## Dependence of the work function of AlCu (P4/mmm) on the thickness of a film with (110) faces

At what thickness of a film with (110) faces does the work function of AlCu (P4/mmm) come to 4.511 eV, within 0.004 eV? To find out, calculations were run with PBEsol in Quantum ESPRESSO. Calculations are available only at the settings 3.9, 7.9, 11.8 and 15.8 Å.

At 11.8 Å, the first calculation yields 4.538 eV.
The first result exceeds the target. To learn which way the value changes, a second run is made at 7.9 Å, and it yields 4.513 eV.
Since this value is within the tolerance of the target value, no further runs are needed.